## Searching crystals of four elements for a given Young's modulus

Which of 16 crystals of four elements has a Young's modulus of 123 GPa, within 10 GPa? The Young's modulus is calculated with PET-OMAD-S in UPET, one candidate at a time. Earlier calculations have already determined the formation energy of each candidate. These values are listed here.

```
candidate     structure  formation energy (eV/atom)
In4SbAs2P            Cm                     -0.1475
Ti3Nb2CN4           R3m                     -1.4694
Ti2MoCN2           Imm2                     -1.2101
AlInBiAs           Pmm2                     -0.0622
Al2Ga2Se3S3          Cm                     -0.7288
Hf6NbC4N3           R3m                     -1.3277
Ti2NbCN2           I4mm                     -1.4329
LaRu3SiGe      P6_3/mmc                     -0.5192
Al2Ag2Se3S           C2                     -0.6142
Al3Ga5As5N3        P3m1                     -0.2573
Ti3Ta3Cu2Ru4      P-3m1                     -0.3255
ZrNb2CN2           P3m1                     -1.2090
BaGaCuP2          I-4m2                     -0.6196
Pd3PtSiGe3         Imm2                     -0.4841
YSc2GaN4            R3m                     -1.5054
Zn3Hg3Se2S4          P1                     -0.4630
```

For crystals of four elements, earlier results suggest that a higher formation energy usually comes with a lower Young's modulus, so the choice follows that trend.

The first candidate is AlInBiAs. Its Young's modulus comes out as 51 GPa. The result is below the target. The next candidate should have a lower formation energy, and Ti3Ta3Cu2Ru4 (formation energy -0.3255 eV/atom) gives 119 GPa. Since this value is within the tolerance of the target, the crystal is the one sought, found after two runs.